I looked for the biaxial strain in the (001) plane at which the density of Ta5NbN6 (Imm2) reaches 13.106 g/cm³, within 0.020 g/cm³, by calculating it with PBE in VASP. Only -0.8, 0, +0.8 and +1.6 % can be used as settings.

I started at +1.6 %, which gives 12.706 g/cm³.

I found the value to be too low. As stretching a crystal usually lowers its density, the next setting to try was +0.8 %, and it gave 12.837 g/cm³.

A linear estimate from the last two points gives about −0.84 %, so I chose the nearest available setting, −0.8 %. This yields 13.107 g/cm³.

This is within the tolerance of the target, so I stopped the search here.